### Progress report: searching crystals that contain aluminium for a given volume per atom

My aim is a crystal among 14 crystals that contain aluminium with a volume per atom of 21.6 Å³, give or take 0.5 Å³. I run r2SCAN calculations in the unnamed plane-wave code for one candidate after another.

For every candidate I already have the mean atomic mass, given in this table.

```
candidate   structure  mean atomic mass (u)
Nb3AlC2      P6_3/mmc                  55.0
ScAl2GaO6       P-3m1                  26.5
V3Al3N8           P-6                  24.7
Ti3AlB          Pm-3m                  36.3
LaAl3Hg          I4mm                  84.1
Sc6Al2O         Fm-3m                  37.7
AlCu2Ag         P-3m1                  65.5
Al3CoNiRu        P4mm                  49.9
YAl4GaN6           C2                  29.2
Al2CuRh          P3m1                  55.1
AlBN2           P-4m2                  16.5
AlIn3P4          Amm2                  61.9
Al4CoNi2Ir       Pmmm                  59.6
Al2Cu2TeS3         C2                  50.6
```

Among crystals that contain aluminium, earlier results show that a higher mean atomic mass mostly goes with a larger volume per atom. I let this guide which candidate to try.

First I calculated Sc6Al2O, and the volume per atom is 19.1 Å³. The value is below the target. I therefore chose Al3CoNiRu, with its higher mean atomic mass of 49.9 u, and got 12.2 Å³. Against the rule of thumb, Al3CoNiRu took the result further from the target. The mean atomic mass is clearly not the only factor, and the search goes on. Since the result is too low, I moved to LaAl3Hg, whose mean atomic mass is higher at 84.1 u. The result is 21.8 Å³. I therefore ended the search here, since this is the crystal I set out to find.